For ScAs (rock salt), we want the pressure that gives a density of 5.60 g/cm³ within 0.04 g/cm³. Calculations with PET-OMAD-S in UPET 0.3.1 settle this. We can run the calculations at 0, 5, 10 and 15 GPa, and at no other settings.

The search begins with a run at 0 GPa, which gives 5.02 g/cm³. The value so far is too low. Since pressure raises the density, the next run uses 10 GPa, which gives 5.53 g/cm³. The last step went the right way but not far enough, so we go further, to 15 GPa. It gives 5.73 g/cm³. Between 10 GPa and 15 GPa the result crosses the target of 5.60 g/cm³, yet neither setting is close enough. The best we can offer is 10 GPa, which gives 5.53 g/cm³. Interpolating linearly between the two gives an estimate of about 11.7 GPa.

The runs described above are listed here in the sequence in which they were done.

| pressure (GPa) | density (g/cm³) |
|---|---|
| 0 | 5.02 |
| 10 | 5.53 |
| 15 | 5.73 |